Search over 11 crystals of three elements for a band gap of 6.278 eV, within 0.200 eV. Method: HSE06. Program: VASP. One candidate per run.

The table below gives the mean nearest-neighbour distance of every candidate. These values come from earlier calculations.

```
candidate     structure  mean nearest-neighbour distance (Å)
Al3GaO6              R3                               1.8659
In2TeS4            I4/m                               2.5168
GeSnS4              I-4                               2.2478
Zn2GeO4            Cmmm                               1.8869
Sn2PbTe3          P-3m1                               3.1918
Be4SO3             Imma                               1.6887
MgSiP2            I-42d                               2.3205
ZrIrSb     half-Heusler                               2.7285
Ga4Sb3P           P-43m                               2.5143
TiPtGe     half-Heusler                               2.5671
Ca5TeSe4           I4/m                               2.9466
```

For crystals of three elements, earlier results indicate that the band gap is mostly smaller where the mean nearest-neighbour distance is larger. The search uses this to decide which candidate to try.

1. The search starts with Sn2PbTe3. The result is 0.524 eV.
2. Too low, so the search moves to a smaller mean nearest-neighbour distance. Al3GaO6 has 1.8659 Å and gives 6.856 eV.
3. A straight line through the last two results puts the target at a mean nearest-neighbour distance of about 1.9869 Å. Of the candidates left, Zn2GeO4 comes nearest, with 1.8869 Å. It gives 2.933 eV.

Status: no match. Expected mean nearest-neighbour distance range: 1.8659 Å to 1.8869 Å, from the results so far and the search rule. Untried candidates in this range: none. Closest result: Al3GaO6, with 6.856 eV.